I looked for the biaxial strain in the (110) plane at which the phonon-limited resistivity at 300 K of CoSi2 (fluorite) hits 9.42 μΩ cm (tolerance 0.20 μΩ cm), using r2SCAN in the unnamed plane-wave code. Runs are only available at 0, +1, +2 and +3 %.

The first run, at 0 %, gives 8.95 μΩ cm. +1 % comes next, because the first run sat at the limit of the settings and fell short, leaving only one side. It gives 9.43 μΩ cm. So the answer is +1 %, giving 9.43 μΩ cm for a target of 9.42 μΩ cm, found in two runs.